We search for the biaxial strain in the (100) plane that gives ZrHfS4 (P2/m) a maximum zone-centre phonon frequency without LO shift of 331.02 cm⁻¹ within 0.90 cm⁻¹. The maximum zone-centre phonon frequency without LO shift is calculated with PBE+D3(BJ) in the unnamed code. Only the settings -2, -1, 0, +1 and +2 % are available for calculation.

The first run, at 0 %, gives 326.59 cm⁻¹. The value lies too low. To find which way to go, the next run is at −2 %, and it gives 336.39 cm⁻¹. The last two runs, joined by a straight line, point to about −0.9 %. The closest available setting, −1 %, gives 331.47 cm⁻¹. This is within the tolerance. The search is complete.